### Selecting from crystals of three elements by volume per atom

This search goes through 13 crystals of three elements to find one with a volume per atom of 11.7 Å³ within 0.6 Å³. The calculations use WC in GPAW 26.7.0, one crystal at a time. The mean atomic mass of each candidate is already known and is listed in the following table.

| candidate | structure | mean atomic mass (u) |
|---|---|---|
| ScPdAs | half-Heusler | 75.4 |
| BAsO4 | I-4 | 25.0 |
| InCuSn | half-Heusler | 99.0 |
| AlInO3 | P6_3/mmc | 38.0 |
| ZrNiSn | half-Heusler | 89.5 |
| NaCdCl3 | cubic perovskite | 48.4 |
| FeNiAs | P-62m | 63.2 |
| Sr3SeO2 | P-3m1 | 62.3 |
| CsAlO2 | Fd-3m | 48.0 |
| CaBe2Ge2 | P4/nmm | 40.7 |
| Mg3CdS4 | P3m1 | 39.2 |
| LiSc2Co | Heusler | 38.9 |
| SiPbS3 | R3c | 66.3 |

Among crystals of three elements, a higher mean atomic mass has mostly gone together with a larger volume per atom in earlier results. The search uses this as a guide.

A first calculation, for Sr3SeO2, yields 20.6 Å³.

The result lies above the target. We therefore move to a lower mean atomic mass and calculate BAsO4 (25.0 u), which yields 11.6 Å³.

This crystal therefore meets the requirement, which completes the search.